Runs with PBEsol in VASP determine at which shear strain between [100] and [010] the minimum optical phonon frequency of SnSiO4 (Cmmm) equals 145 cm⁻¹, within 1 cm⁻¹. We can run calculations only at 0, +2.25, +4.5 and +6.75 %.

At 0 %, the first calculation yields 135 cm⁻¹. The first run uses a setting at the end of the available range and gives a value that is too low. Only settings on one side remain, so the next run uses +2.25 %, which gives 138 cm⁻¹. The last two runs, joined by a straight line, point to roughly +7.5 %. At +6.75 %, the nearest available setting, the result is 157 cm⁻¹. A straight line through the two latest results meets the target near +3.9 %, so the next run uses +4.5 % and returns 145 cm⁻¹. The target of 145 cm⁻¹ is met within the tolerance, so no further run is needed.